Searching crystals of four elements for a crystal with a target band gap

This search looks through 14 crystals of four elements for a band gap of 0.363 eV, within 0.070 eV. I ran WC calculations in FLEUR for one candidate after another. I took the structures from an earlier relaxation at the PBEsol level. Below, each candidate is shown with its mean atomic mass, known in advance.

| candidate | mean atomic mass (u) |
|---|---|
| LuGa2InO6 (P-3m1) | 52.52 |
| Sc3AlIn2N6 (P3m1) | 39.63 |
| Ga4Ge2SeS (I-4) | 66.90 |
| TaNbCN (R3m) | 74.97 |
| Mg3CdTe3Se (Pmm2) | 80.89 |
| NaLiHgTe2 (P-4m2) | 97.14 |
| Mn2ZnNi4Ge (C2/m) | 60.33 |
| HfTiSn2O6 (Fm-3m) | 55.98 |
| Zn3CdTe3Se (Pmm2) | 96.29 |
| Pd3Pt3Si2Ge (P-6) | 114.81 |
| Sr6SeCN2 (P4/mmm) | 64.47 |
| ZrAlWC (P6_3mc) | 78.51 |
| CuAgPdBi (P3m1) | 121.70 |
| KNaPdH4 (I-4m2) | 24.65 |

For crystals of four elements, earlier results show that a higher mean atomic mass mostly goes with a smaller band gap, and I choose the next candidate on that basis. Starting candidate: Zn3CdTe3Se, result 0.873 eV. The result is above the target. Next came Pd3Pt3Si2Ge, with a higher mean atomic mass of 114.81 u, which gave 0.000 eV. Linear estimate: mean atomic mass of about 107.11 u. Nearest remaining candidate: NaLiHgTe2, 97.14 u. Result: 0.320 eV. This crystal is the one I was looking for.